Locating the strain along [0001] under uniaxial stress that gives Y2ScAlO6 (R-3) a chosen volume per atom

For Y2ScAlO6 (R-3), the question is which strain along [0001] under uniaxial stress gives a volume per atom of 11.686 Å³, to within 0.010 Å³. It is answered with SevenNet-l3i5 calculations in SevenNet. Only the following settings can be calculated: -1.6, -0.8, 0, +0.8 and +1.6 %.

First run: 11.755 Å³ at +0.8 %.

With the result too high and given that stretching a crystal usually gives it more volume, the search moves to 0 %: 11.684 Å³. The result is close enough to the target, and no further runs are needed.